Which of 10 crystals that contain hafnium has a minimum direct gap of 1.533 eV, within 0.050 eV? The minimum direct gap is calculated for one candidate at a time, with HSE06 in VASP. The geometry was not relaxed here. That step used rev-vdW-DF2 beforehand.

For every candidate, the mean atomic mass is known in advance:

<table>
<tr><th>candidate</th><th>mean atomic mass (u)</th></tr>
<tr><td>HfSn2SeS5 (P3m1)</td><td>72.8</td></tr>
<tr><td>HfSn2Se3S3 (P3m1)</td><td>83.2</td></tr>
<tr><td>MgHf2GeO6 (R3)</td><td>55.0</td></tr>
<tr><td>HfPtS4 (P2/m)</td><td>83.6</td></tr>
<tr><td>Hf2PtSn2Se10 (P3m1)</td><td>105.3</td></tr>
<tr><td>HfS2 (CdI2 type)</td><td>80.9</td></tr>
<tr><td>HfSe2 (CdI2 type)</td><td>112.1</td></tr>
<tr><td>HfPtSe4 (P2_1/m)</td><td>114.9</td></tr>
<tr><td>HfSeS (P3m1)</td><td>96.5</td></tr>
<tr><td>ZrHfSnSe6 (P3m1)</td><td>95.8</td></tr>
</table>

Earlier results for crystals that contain hafnium show a trend. Those with a higher mean atomic mass mostly have a smaller minimum direct gap. This guides the choice.

Candidate one is HfS2. Its calculated minimum direct gap is 2.731 eV. Too high. We move to a higher mean atomic mass and pick Hf2PtSn2Se10 (105.3 u). The result is 1.528 eV. That is close enough to 1.533 eV. The search ends after two runs.